Crystals that contain cadmium: selection by effective hole mass

Search across 12 crystals that contain cadmium. Target effective hole mass: 0.9 mₑ ± 0.1 mₑ. Each candidate is run with PBEsol in GPAW 26.7.0. Band gap of the candidates, from earlier calculations:

```
candidate,band gap (eV)
Mg3CdO4 (P-43m),2.028
ZnCdHg2S4 (P3m1),0.303
MgZnCd2Se4 (P3m1),0.838
MgCd2SeS2 (I-4m2),1.302
Cd7HgTe8 (Cm),0.483
Ga3InCd2S8 (C2),1.045
MgCd3Te2SeS (Pmm2),0.767
ZnCd3Si2Ge2O12 (P1),1.992
Mg3Zn2CdO6 (P1),1.588
GaInCdS4 (Ama2),1.179
CaCd2P2 (P-3m1),0.875
MgZn2CdSe2S2 (Cm),1.561
```

Among crystals that contain cadmium, earlier results link a larger band gap to a larger effective hole mass in most cases. The search uses this to pick the next candidate.

1. Starting point GaInCdS4, result 0.5 mₑ.
2. This lies below the target. A crystal with a larger band gap is tried next: Mg3Zn2CdO6, at 1.588 eV. The result is 0.9 mₑ.

That matches the target of 0.9 mₑ, so this crystal is the answer. Search closed after two runs.